Y3InN4 (Pm-3m): mean nearest-neighbour distance against share of N replaced by P

Goal: the share of N replaced by P where Y3InN4 (Pm-3m)'s mean nearest-neighbour distance comes to 2.720 Å, within 0.020 Å. Calculations are done with r2SCAN in GPAW. The available settings are 0, 25, 50, 75 and 100 %, and no others.

Start at 0 %. The result is 2.422 Å. Run one used an end setting and came out too low. That leaves settings on one side only. Next is 50 %, which gives 2.623 Å.

The last two runs give a straight line. It reaches the target at about 74 %. We run at 75 %, the nearest setting, and get 2.729 Å. That is close enough. The search took three runs.